The task is to find the biaxial strain in the (10-10) plane that gives TaMoN2 (P-3m1) an in-plane stress of −12.025 GPa. The result may differ from the target by 1.000 GPa. Each run uses PBEsol in Quantum ESPRESSO 7.5. Runs can be carried out at -1.6, -0.8, +0.8 and +1.6 % and at no other settings.

We begin with a run at +1.6 %. This gives 11.502 GPa. At this point the value is too high. The relevant fact is that more stretching needs more tensile stress. This points to −0.8 % as the next setting. The run gives −6.093 GPa. By a linear estimate, the target lies at about −1.61 %. We take the nearest available setting, −1.6 %. The result is −12.216 GPa. This value is close enough to −12.025 GPa. The search ends after three runs.